# A wanted ionisation energy among films that contain tin

For 11 films that contain tin, an ionisation energy of 4.287 eV is sought, within 0.100 eV. One candidate at a time is calculated, using r2SCAN in VASP 6.6.1. Earlier calculations give the following values of band gap for the candidates.

```
candidate,crystal structure,film,band gap (eV)
Ge2Sn(100),C2/m,"18.9 Å, H-capped",0.216
Cu2SnS3(010),Cc,11.6 Å,0.320
Ge2SnN4(010),P2_1/m,8.0 Å,0.494
SnSe(110),rock salt,8.4 Å,0.958
Ge4SnTe4Se(11-20),R3m,6.3 Å,0.809
SiSn(100),Imm2,"4.2 Å, H-capped",2.095
Sr2HfSnO6(100),I4/m,5.7 Å,3.532
ZnSi2SnO6(001),C2/c,5.1 Å,4.485
ZnSnO3(0001),R-3,14.0 Å,2.500
GeSnN2(010),Ima2,11.5 Å,0.808
SnPbTeS(100),Pmmn,8.7 Å,0.669
```

Earlier results are available for films that contain tin. They show that those with a larger band gap mostly have a higher ionisation energy, and the candidates are chosen accordingly.

1. First, Ge2SnN4(010) is calculated. The result is 5.976 eV.
2. Too high a value is found. Next comes Ge2Sn(100), whose band gap is smaller, at 0.216 eV. The result is 4.350 eV.

This crystal is accordingly the one looked for, and no further crystals are examined.